### Finding the share of P replaced by Sb that gives AsP (R3m) a chosen volume per atom

The task here is to find the share of P replaced by Sb that brings the volume per atom of AsP (R3m) to 18.2 Å³, with a tolerance of 0.3 Å³. The answer comes from calculations with PBEsol using GPAW. Calculations are available only at the following settings: 0, 25, 50, 75 and 100 %.

At 50 %, the first calculation gives 22.5 Å³. The result is too high, but one run says nothing about the direction. A second run at 0 % gives 18.3 Å³. The result lies within the tolerance, so no further runs are needed.